# Selecting crystals that contain fluorine by minimum direct gap

Among 14 crystals that contain fluorine, one with a minimum direct gap of 7.3 eV within 0.3 eV is sought. r2SCAN calculations in the unnamed plane-wave code treat one candidate at a time.

Earlier calculations provide the volume per atom for all candidates, as shown here.

```json
[
  {"candidate": "NaMgF3", "structure": "cubic perovskite", "volume per atom (Å³)": 11.75},
  {"candidate": "NaMgF3", "structure": "Cmcm", "volume per atom (Å³)": 10.90},
  {"candidate": "HgPb2F6", "structure": "I4/mmm", "volume per atom (Å³)": 16.07},
  {"candidate": "MgF2", "structure": "P4_2/mnm", "volume per atom (Å³)": 10.85},
  {"candidate": "RbBe2BO3F2", "structure": "R32", "volume per atom (Å³)": 12.50},
  {"candidate": "CsAs4F13", "structure": "I-4", "volume per atom (Å³)": 16.94},
  {"candidate": "MgF2", "structure": "rutile", "volume per atom (Å³)": 10.85},
  {"candidate": "RbF", "structure": "rock salt", "volume per atom (Å³)": 22.38},
  {"candidate": "RbMgF3", "structure": "cubic perovskite", "volume per atom (Å³)": 13.38},
  {"candidate": "TiSF2", "structure": "P4/mmm", "volume per atom (Å³)": 17.49},
  {"candidate": "PbF3", "structure": "Fm-3m", "volume per atom (Å³)": 22.75},
  {"candidate": "KMgF3", "structure": "cubic perovskite", "volume per atom (Å³)": 12.62},
  {"candidate": "HgF2", "structure": "fluorite", "volume per atom (Å³)": 14.22},
  {"candidate": "PbF2", "structure": "fluorite", "volume per atom (Å³)": 17.29}
]
```

Earlier results for crystals that contain fluorine show that those with a larger volume per atom mostly have a smaller minimum direct gap. This trend guides the choice of candidates, and it applies only to crystals that contain fluorine.

A first calculation for MgF2 (rutile) yields 8.1 eV.

This is too high, so a crystal with a larger volume per atom is next: NaMgF3 (cubic perovskite), with 11.75 Å³. It gives 7.5 eV.

This matches the target of 7.3 eV within the tolerance, so the crystal is the one looked for.